Setting the lattice parameter c of Ga2HgSe4 (I-4) by adjusting the share of Se replaced by Bi

The task is to find the share of Se replaced by Bi at which Ga2HgSe4 (I-4) has a lattice parameter c of 11.07 Å, to within 0.02 Å. The lattice parameter c is calculated with MACE-MPA-0 in MACE 0.3.16. Keep in mind that the crystal can be computed at 0, 5, 12.5 and 25 % only.

The search begins with a run at 25 %, which gives 11.43 Å. Next comes 12.5 %, which gives 11.28 Å. It is chosen because the first run, made at the extreme setting, gave a value that was too high, so only settings on the opposite side are left to try.

The result improved without reaching the target. Continuing in the same direction to 5 % yields 11.14 Å. A straight line through the last two runs reaches the target at about 1.2 %. The nearest available setting is 0 %, which gives 11.08 Å. The search is therefore complete after four runs, with the result within the tolerance.

Every calculation mentioned above appears in the table below, listed in the order it was run.

| share replaced (%) | c (Å) |
|---|---|
| 25 | 11.43 |
| 12.5 | 11.28 |
| 5 | 11.14 |
| 0 | 11.08 |